The aim is to find the share of Te replaced by Se at which Bi4AsTe4Br (C2/m) has a maximum zone-centre vibration frequency of 175.3 cm⁻¹, to within 2.0 cm⁻¹. Calculations were carried out with PET-OMat-S+D3(BJ) in UPET 0.3.1. Runs can be carried out at 0, 25, 50, 75 and 100 % and at no other settings.

The value obtained at 100 %, the starting point, is 179.9 cm⁻¹.

With the first run at the outermost setting and its value too high, only settings on the opposite side are left to consider. The next run, at 75 %, gives 172.4 cm⁻¹. Between the adjacent settings 75 % and 100 %, the results bracket the target of 175.3 cm⁻¹, yet both lie outside the tolerance. The best available choice is therefore 75 %, which gives 172.4 cm⁻¹. By linear interpolation, the target corresponds to about 85 %.